# Determination of the pressure at which Si3P4 (P6_3/m) attains a target mean nearest-neighbour distance

The pressure at which the mean nearest-neighbour distance of Si3P4 (P6_3/m) reaches 2.242 Å, within 0.001 Å, was sought by calculations at the PBE level with VASP. Runs are available at 0, 0.5, 1, 1.5 and 2 GPa only.

The first run, at 0 GPa, gave 2.254 Å. So far the result is too high. It is known that pressure usually brings the atoms closer together. Accordingly, 1 GPa is chosen as the next setting, and 2.246 Å is obtained. The last two results, joined by a straight line, place the target at about 1.50 GPa. At 1.5 GPa, the nearest setting available, 2.242 Å was obtained. The tolerance is met, and the search is concluded with three runs in total.